### Screening crystals that contain silicon for a target formation energy

We look among 11 crystals that contain silicon for one with a formation energy of -2.5038 eV/atom, within 0.0900 eV/atom. Each candidate is calculated separately with r2SCAN+D3(BJ)-ATM in the unnamed plane-wave code. Before starting, it helps to collect what earlier calculations tell us about the volume per atom of each candidate:

```
candidate     structure  volume per atom (Å³)
Ga2SiGeO7            Cm                10.927
Zn2SiSnO6            R3                 9.739
Mg4SiSnO8         F-43m                10.300
MgZn3SiSnO8         R3m                10.499
W2MoSi4Ge2           C2                13.763
WSi3O8             Immm                 8.656
Mg2SiGeP4           I-4                21.202
SrSi2            P6/mmm                22.345
Mg2Zn2SiSnO8       Imm2                10.436
WSiC2              P3m1                11.483
Mg3CdSiSnO8         R3m                10.976
```

Previous results for crystals that contain silicon indicate that the formation energy is mostly higher when the volume per atom is larger. That helps us choose among the candidates.

Our first candidate, Mg2SiGeP4, gives -0.4617 eV/atom. The value exceeds the target. Next is WSiC2, with a smaller volume per atom, namely 11.483 Å³. The calculation gives 0.1635 eV/atom. The value for WSiC2 departs from the target, contrary to the guide. The volume per atom is evidently not the only thing that matters, so we keep searching. Since the value is too high, we choose WSi3O8, with a smaller volume per atom of 8.656 Å³. The calculation gives -2.5021 eV/atom. That makes it the crystal we set out to find.